### Adjusting the pressure to obtain a chosen band gap for Al2AsP (R3m)

The question addressed by these PBEsol calculations in VASP 6.6.1 is at which pressure the band gap of Al2AsP (R3m) equals 1.140 eV, within a tolerance of 0.010 eV. Only the settings 0, 1.5, 3 and 6 GPa were available for the runs.

The search begins at 0 GPa, with a result of 1.250 eV. The opening run sat at one end of the available settings, and the value it produced was too high. The remaining candidates all lie on one side, so 1.5 GPa comes next. Its result is 1.211 eV. A straight line through the last two runs reaches the target at about 4.2 GPa. The nearest available setting is 3 GPa, which gives 1.174 eV. Since the change was in the right direction but too small, the next calculation goes further, to 6 GPa, and gives 1.103 eV. Both neighbouring settings, 3 GPa and 6 GPa, miss the tolerance, although the target of 1.140 eV lies between their results. The search therefore reports 3 GPa as the closest, with 1.174 eV. Interpolating linearly between the two results gives an estimate of about 4.4 GPa.

Each run mentioned above appears in the table that follows, in the order in which it was performed.

| pressure (GPa) | band gap (eV) |
|---|---|
| 0 | 1.250 |
| 1.5 | 1.211 |
| 3 | 1.174 |
| 6 | 1.103 |